# Finding the strain along [100] under uniaxial stress that gives WMoN2 (Pmm2) a set uniaxial stress

We want the strain along [100] under uniaxial stress at which the uniaxial stress of WMoN2 (Pmm2) reaches -9.83 GPa, within 0.90 GPa. LDA calculations in SIESTA answer this. Our data set gives results at -1.5, -0.75, +0.75 and +1.5 % only.

The first run, at -0.75 %, gives -4.68 GPa.

Our current result is too high. Because more stretching needs more tensile stress, we choose -1.5 % next. That run gives -9.34 GPa. That is close enough to -9.83 GPa, and we stop here after two runs.